The strain along [001] under uniaxial stress at which the minimum direct gap of SrCaZr2O6 (I-42m) reaches 3.71 eV, within 0.01 eV, is sought by calculations with PBEsol in VASP. Calculations are available for -2, -1, 0, +1 and +2 % only.

Starting at 0 %, a value of 3.77 eV is obtained.

This is too high, and the direction of the required change is not known from one run, so a second run is made at +1 %. It gives 3.73 eV.

The last step went the right way but not far enough, so +2 %, further on, is tried next. It gives 3.71 eV.

This result lies within the tolerance, so no further runs are made.

For reference, the runs are collected below in chronological order.

```
strain (%)  minimum direct gap (eV)
0                              3.77
1                              3.73
2                              3.71
```